Using GPAW and PBEsol, we look for the pressure at which the calculated lattice parameter a of CdS (wurtzite) equals 4.08 Å, allowing a deviation of 0.01 Å. Only 0, 1.5, 3, 4.5 and 6 GPa are available as settings for the runs, and any answer must be chosen from among them.

At 4.5 GPa, where we start, the calculation gives 4.03 Å.

Our current result is too low, and we know that pressure usually shortens the lattice parameters. This tells us which side of the range to search, and the next run, with 1.5 GPa, gives 4.09 Å.

That is close enough to the target of 4.08 Å, and the search stops after two runs.

An interpolation between the runs places the exact value of 4.08 Å at about 2.00 GPa.